**Selecting one of the crystals of the CsCl type by its Fermi velocity**

The question is which of the 8 crystals of the CsCl type reaches a Fermi velocity of 3.450 ×10⁵ m/s within 0.100 ×10⁵ m/s. Each candidate gets its own calculation with SCAN in GPAW 26.7.0. All calculations start from structures relaxed with PBE.

The mean atomic mass of each candidate is listed below. These values are already known.

```
candidate  mean atomic mass (u)
FePd                         81
LuAu                        186
FePt                        125
LuAg                        141
TiCo                         53
FeCo                         57
AlCo                         43
FeNi                         57
```

The candidates are crystals of the CsCl type. In earlier results for such crystals, a higher mean atomic mass mostly went with a higher Fermi velocity. This rule guides the search. The search starts with LuAu. The result is 8.061 ×10⁵ m/s. This is above the target. A candidate with a lower mean atomic mass is needed, and TiCo (53 u) is chosen. It gives 4.508 ×10⁵ m/s. The value is too high. So the next pick is AlCo, whose mean atomic mass is lower, at 43 u. It gives 3.017 ×10⁵ m/s. The expected range for the mean atomic mass is 43 u to 53 u. It follows from the results so far and the rule that guided the search. No untried candidate lies inside it. The closest result was AlCo's, at 3.017 ×10⁵ m/s. The search ends here.